### Matching a wanted band gap within crystals that contain selenium

Among 11 crystals that contain selenium, we look for a band gap of 1.44 eV within 0.09 eV, calculating one candidate after another with HSE06 in VASP. Before these calculations, all structures were relaxed with a different method, PBE. The table below lists the mean atomic mass of each candidate, which is already known:

```
candidate   structure  mean atomic mass (u)
Zn6TeSe5         P3m1                 76.23
Zn5TeSe2S2      I-4m2                 67.66
Mg4TeSe3          R3m                 57.72
Mg4Te2SeS        P4mm                 57.93
Mg4Se3S         Pm-3m                 45.77
Pb5Te4Se         C2/m                162.54
Al2CdSe4       spinel                 68.89
BeHg2Te2Se      I-4m2                124.06
CdSe2            Pa-3                 90.12
Li3PSeS3         Ama2                 28.37
MgSnTeSe       P4/mmm                 87.40
```

The choice is guided by earlier results for crystals that contain selenium: where the mean atomic mass is higher, the band gap is mostly smaller.

We begin with Mg4Se3S, which gives 2.76 eV. Too high. The next choice is CdSe2, whose mean atomic mass of 90.12 u is higher, and its result is 1.49 eV. With this, the crystal that was looked for is found.